# Finding a crystal with a given elastic constant C12 among crystals that contain silver

The question is this. Which of 15 crystals that contain silver has an elastic constant C12 of 91.01 GPa, within 4.00 GPa? The elastic constant C12 is calculated for one candidate at a time, with PET-OMat-S in UPET. Each candidate's formation energy is available from earlier calculations. These values appear in the table that follows.

```
candidate    structure  formation energy (eV/atom)
Sc2AlAg5          R-3m                      -0.260
CuAgPd2        Heusler                      -0.031
InAgAuPd          P3m1                      -0.112
NiAg             P-3m1                       0.216
NiAgAsBr           R3m                      -0.094
TaCo2Ag        Heusler                       0.109
AlAgTe2          P-4m2                      -0.344
MgAg2      cubic Laves                      -0.084
CuAgAuSn         F-43m                       0.036
RbAgCl2          P-3m1                      -1.266
Ag2PtIr         P4/mmm                       0.306
AgAu2Bi          P-6m2                       0.054
TiCu2Ag          I-4m2                       0.045
SrAg2BiP          I4mm                      -0.339
Zn5AlAgSn          R3m                       0.079
```

The choice is guided by a trend. For crystals that contain silver, those with a higher formation energy mostly show a higher elastic constant C12.

The search starts with InAgAuPd, which gives 73.38 GPa. The result lies below the target. We therefore turn to a crystal with a higher formation energy: CuAgAuSn, at 0.036 eV/atom. Its value is 89.71 GPa. The search is complete after two runs. This is the crystal sought.